Searching among crystals of space group I-4 for a chosen Debye temperature

This study searches among 8 crystals of space group I-4 for one with a Debye temperature of 191.7 K, to within 5.0 K, calculating candidates one by one with r2SCAN in the unnamed plane-wave code.

Earlier calculations provide the mean nearest-neighbour distance for every candidate. These values are collected in the following table.

| candidate | mean nearest-neighbour distance (Å) |
|---|---|
| GaAg2BSe4 | 2.27 |
| ScAsO4 | 1.72 |
| BPO4 | 1.47 |
| ZnAl2Se4 | 2.41 |
| InPS4 | 2.12 |
| Cd2SiGeAs4 | 2.45 |
| GaInCdTe4 | 2.70 |
| CaMgGaAgSe4 | 2.53 |

Previous work on crystals of space group I-4 indicates that a larger mean nearest-neighbour distance usually accompanies a lower Debye temperature. This relation helps decide which candidate to try next.

1. For BPO4, the first candidate, the result is 723.5 K.
2. To bring the value down toward the target, we move to a larger mean nearest-neighbour distance with GaInCdTe4, whose mean nearest-neighbour distance is 2.70 Å. Its result is 173.6 K.
3. A straight line through the last two results puts the target at a mean nearest-neighbour distance of about 2.66 Å. Of the crystals left, CaMgGaAgSe4 comes nearest (2.53 Å), and it gives 177.0 K.
4. Joining the last two results with a straight line points to a mean nearest-neighbour distance of about 1.79 Å. Among those still untried, ScAsO4 (1.72 Å) is nearest, and its result is 191.2 K.

Its result matches the target of 191.7 K within the tolerance, so the search stops after four runs with this crystal.